### Finding the biaxial strain in the (0001) plane that gives MgZnO2 (R-3m) a chosen density

At which biaxial strain in the (0001) plane does the density of MgZnO2 (R-3m) reach 5.242 g/cm³, within 0.008 g/cm³? Calculations with PBEsol in VASP 6.6.1 answer this. Runs are possible at 0, +0.8, +1.6 and +2.4 %, and not at any setting in between.

The result of the first run, at 0 %, is 5.295 g/cm³. It is known that stretching a crystal usually lowers its density. As the value obtained so far is too high, the search moves to +1.6 %, and the result there is 5.181 g/cm³. Drawing a straight line through the two latest points puts the target at roughly +0.74 %. At +0.8 %, the nearest available setting, the result is 5.237 g/cm³. This is within the tolerance of the target, so the search ends after three runs.